Which of 10 crystals of three elements reaches a transverse speed of sound of 2.2 km/s? A deviation of up to 0.1 km/s is accepted. The candidates are calculated one after the other, using MACE-MPA-0 in MACE 0.3.16.

The table lists the known mean atomic mass of each candidate.

| candidate | mean atomic mass (u) |
|---|---|
| Ca3MgSe4 (Imm2) | 57.55 |
| ScNbO4 (Cmmm) | 33.64 |
| HfNb3N4 (Pm-3m) | 64.15 |
| LaTaTe4 (Cmc2_1) | 138.38 |
| Al6PN5 (Cm) | 21.91 |
| Mo2AsN (Pmm2) | 70.21 |
| Al2RhRu (P4/mmm) | 64.49 |
| Mg6MnO8 (Fm-3m) | 21.92 |
| Ga3AsP2 (P3m1) | 57.67 |
| Y3Zn2Au (P4/mmm) | 99.07 |

For crystals of three elements, earlier results link the mean atomic mass to the transverse speed of sound. A higher mean atomic mass mostly means a lower transverse speed of sound. Candidates are chosen accordingly. Mg6MnO8 is calculated first. It gives 5.1 km/s. Since the value is too high, Y3Zn2Au follows. Its mean atomic mass of 99.07 u is higher. The calculation gives 2.2 km/s. This crystal is the one sought. The search ends after two runs.